For MgPdF4 (Cmmm), which biaxial strain in the (010) plane brings the density to 4.50 g/cm³, within 0.01 g/cm³? We calculate it with PET-MAD-S 1.6, using UPET 0.3.1. Only -1, 0, +1 and +2 % are possible settings for a run here.

The first run, at +1 %, gives 4.57 g/cm³.

The value so far is too high. Since stretching a crystal usually lowers its density, the next setting to try is +2 %, and it gives 4.50 g/cm³. That lands within the tolerance around the target 4.50 g/cm³, and we stop.